Which of 13 crystals that contain carbon has an elastic constant C13 of 67.5 GPa, within 4.0 GPa? We calculate the elastic constant C13 with MACE-MPA-0 in MACE, one candidate at a time.

The formation energy of each candidate is known from earlier calculations and is listed in the table below.

| candidate | formation energy (eV/atom) |
|---|---|
| ZnCr6GeC2 (P4/mmm) | 0.030 |
| HfTiC (R3m) | -0.657 |
| Hf3Nb2C5 (R-3m) | -0.847 |
| Ti6ZnAlC2 (P4/mmm) | -0.557 |
| Ge2SnC3 (P3m1) | 0.618 |
| Si6Ge3SnC4 (R3m) | 0.110 |
| Hf3VCN3 (I4mm) | -1.446 |
| ZrAlCN (R3m) | -0.770 |
| Ti4VCN4 (R3m) | -1.489 |
| Ta2C (P-31m) | -0.587 |
| Hf3TiCN3 (I4mm) | -1.646 |
| Ca3ZrAs2C (P-6m2) | -0.504 |
| HfTa8AlC6 (P-6m2) | -0.580 |

For crystals that contain carbon, earlier results suggest that the elastic constant C13 is mostly lower where the formation energy is higher. We use this as a guide.

1. The first candidate is HfTa8AlC6, and its elastic constant C13 comes out as 172.9 GPa.
2. The result lies above the target, so we pick Ge2SnC3, whose formation energy of 0.618 eV/atom is higher. Its result is 67.6 GPa.

This crystal meets the target within the tolerance, and no further candidates need to be checked.